Suppose we need BN (zinc blende) with a density of 3.47 g/cm³, within 0.01 g/cm³. Which strain along [001] under uniaxial stress achieves this? Calculations with PBEsol in GPAW will tell. Calculations are available only at the following settings: 0, +1.2, +2.4 and +3.6 %.

A first calculation at 0 % returns 3.52 g/cm³. The value so far is too high. Because stretching a crystal usually lowers its density, the next setting should lie on the side this indicates, so we try +2.4 %. It gives 3.47 g/cm³. We have reached the target of 3.47 g/cm³ within the tolerance, so we stop.